The question is this. At which share of Hf replaced by Nb does the lattice parameter a of HfC (rock salt) reach 4.450 Å, within 0.008 Å? We answer it with calculations using PBEsol in Quantum ESPRESSO. The available settings are limited to 0, 25, 50, 75 and 100 %. Other settings cannot be computed.

At 0 %, the starting point, the value comes out as 4.609 Å.

The first setting tried was the outermost one available. The value it produced was too high. Only one direction is left open. The next run uses 25 % and returns 4.565 Å.

From the last two points, a straight line predicts the target at roughly 90 %. At 100 %, the nearest available setting, we get 4.447 Å.

That value is near enough to the target, so we stop after three runs.